The task is to identify, among 11 crystals of space group Pmmm that contain sulfur, one with a density of 6.50 g/cm³ within 0.10 g/cm³. Calculations with MACE-MPA-0 in MACE are carried out for one candidate at a time. The search can draw on the mean atomic mass, which is known for each candidate and listed below.

```
candidate	mean atomic mass (u)
W3SO12	48
Cd4Se3S	90
Ge3SnS4	58
SrCuSO	50
Ba2Hf2SO5	74
ZnCuSO	44
CaCuSO	38
Cd4TeSe2S	96
Pb4Se3S	137
Cd3Pb3Te5S	136
Sn4TeSe2S	99
```

Earlier results for crystals of space group Pmmm that contain sulfur show that those with a higher mean atomic mass mostly have a higher density, and this guides the choice of candidates.

The search started from ZnCuSO, for which the calculated density is 5.08 g/cm³.

As the value is too low, the search moved to a higher mean atomic mass, taking Cd4Se3S (90 u). The outcome was 6.49 g/cm³.

This crystal meets the requirement, and the search is accordingly closed.